This entry looks for an effective hole mass of 1.8 mₑ, to within 0.1 mₑ, among 10 crystals of three elements, calculating one candidate at a time with MS2 in VASP 6.6.1. For the structures, a prior PBE relaxation was used.

The table below collects the minimum direct gap of each candidate, known from previous calculations.

| candidate | structure | minimum direct gap (eV) |
|---|---|---|
| Cd4SeS3 | R3m | 1.00 |
| PbTiO3 | I4/m | 2.59 |
| Mg5ZnO6 | P2/m | 3.78 |
| TaNbS5 | Pmn2_1 | 1.14 |
| CaLiAs | P-62m | 1.63 |
| AlGa4N5 | I-4m2 | 1.98 |
| TaNbSe5 | Pmn2_1 | 0.81 |
| TaNbO5 | Pmn2_1 | 3.06 |
| MgSiN2 | Pna2_1 | 4.71 |
| SiGeO4 | Pmn2_1 | 2.94 |

Among crystals of three elements, a larger minimum direct gap has mostly gone with a larger effective hole mass in earlier results, so the choice is made with that in mind. First candidate: TaNbSe5, with an effective hole mass of 0.7 mₑ. Below target, so the next pick is TaNbO5, whose minimum direct gap, 3.06 eV, is larger. Result: 2.3 mₑ. The linear estimate from the last two results is a minimum direct gap of about 2.36 eV. Of the crystals left, PbTiO3, at 2.59 eV, is nearest, and it gives 1.2 mₑ. A linear estimate from the last two results places the target near a minimum direct gap of 2.85 eV. The closest remaining candidate is SiGeO4 (2.94 eV), which gives 1.3 mₑ. Ending the search at this point. The runs made so far, read together with the search rule, place the minimum direct gap of the wanted crystal between 2.94 eV and 3.06 eV. No candidate left untried has a minimum direct gap in that interval. The nearest we came was TaNbO5's value of 2.3 mₑ.